We want the uniaxial stress of Rb2AgBiBr6 (Fm-3m) to be 0.365 GPa, within 0.040 GPa. The question is which strain along [111] under uniaxial stress gives this. Calculations with r2SCAN in VASP answer it. The runs can be done at -2, -1, +1 and +2 %. No other settings are possible.

First, a run at -1 %. This gives -0.188 GPa.

The value so far is too low. We know that more stretching needs more tensile stress. So the next setting is +2 %, on the side this points to. It gives 0.365 GPa.

The target of 0.365 GPa is reached within the tolerance. The search ends after two runs.